Which of 11 crystals of space group Cmmm has a maximum zone-centre phonon frequency without LO shift of 238.0 cm⁻¹, within 30.0 cm⁻¹? The maximum zone-centre phonon frequency without LO shift is calculated with PBEsol in CP2K, one candidate at a time.

Previous calculations supply the mean nearest-neighbour distance for all candidates. They are collected in the following table.

```
candidate	mean nearest-neighbour distance (Å)
SnSiO4	1.850
TiCO4	1.726
NbV	2.641
NbBiO4	2.048
NbAl3	2.744
AlWO4	1.904
NbMo	2.764
Ge3PbSe8	2.604
Ta2S5	2.370
TiSiO4	1.831
TiGeO4	1.925
```

Earlier results for crystals of space group Cmmm show that those with a larger mean nearest-neighbour distance mostly have a lower maximum zone-centre phonon frequency without LO shift. This guides the choice of the next candidate.

The first candidate is AlWO4, with a maximum zone-centre phonon frequency without LO shift of 871.3 cm⁻¹. This is too high, so the next candidate has a larger mean nearest-neighbour distance: NbAl3, at 2.744 Å. It gives 350.1 cm⁻¹. The result is too high. With a larger mean nearest-neighbour distance of 2.764 Å, NbMo is next and gives 249.2 cm⁻¹. This is the crystal sought. It was found after three runs.